There are 11 crystals of space group Pnma to choose from. We want one with a longitudinal speed of sound of 4.796 km/s, give or take 0.100 km/s. Each candidate is calculated in turn with PET-MAD-S 1.6 in UPET 0.3.1. For each candidate, the table shows its known mean atomic mass.

```json
[
  {"candidate": "SnAs2S4", "mean atomic mass (u)": 57},
  {"candidate": "CaPb2", "mean atomic mass (u)": 151},
  {"candidate": "TlPbI3", "mean atomic mass (u)": 158},
  {"candidate": "RbTlTe", "mean atomic mass (u)": 139},
  {"candidate": "HfTaSi", "mean atomic mass (u)": 129},
  {"candidate": "CsPbI3", "mean atomic mass (u)": 144},
  {"candidate": "KTlTe", "mean atomic mass (u)": 124},
  {"candidate": "NaMgF3", "mean atomic mass (u)": 21},
  {"candidate": "CsAlH4", "mean atomic mass (u)": 27},
  {"candidate": "AgSbS", "mean atomic mass (u)": 87},
  {"candidate": "SrSi2", "mean atomic mass (u)": 48}
]
```

The choice follows a trend seen in earlier results for crystals of space group Pnma. In these crystals, the longitudinal speed of sound mostly falls as the mean atomic mass rises. A higher mean atomic mass usually means a lower longitudinal speed of sound.

1. We start with TlPbI3. The result is 1.996 km/s.
2. Too low. SnAs2S4 has a lower mean atomic mass, namely 57 u, so it comes next. It gives 2.620 km/s.
3. To bring the value up, we need a lower mean atomic mass. NaMgF3 has 21 u and gives 6.728 km/s.
4. A linear estimate points to a mean atomic mass near 38 u. The nearest remaining candidate is SrSi2, with 48 u. Its result is 4.807 km/s.

That is close enough to 4.796 km/s. The search among the crystals ends here.